Which biaxial strain in the (001) plane gives Zr3HfO8 (I-42m) a mean nearest-neighbour distance of 2.080 Å, allowing 0.001 Å? The answer comes from calculations with PET-MAD-S 1.6, run in UPET 0.3.1. Runs can only be done at 0, +0.75, +1.5 and +2.25 %. Nothing in between is available.

The search begins at 0 %, with a result of 2.066 Å.
We know that stretching a crystal usually moves its atoms apart. With the value so far too low, the next setting to try is +0.75 %. It gives 2.073 Å.
A straight line through the last two runs reaches the target at about +1.50 %. The nearest available setting is +1.5 %, which gives 2.080 Å.
This meets the tolerance, which ends the search after three runs.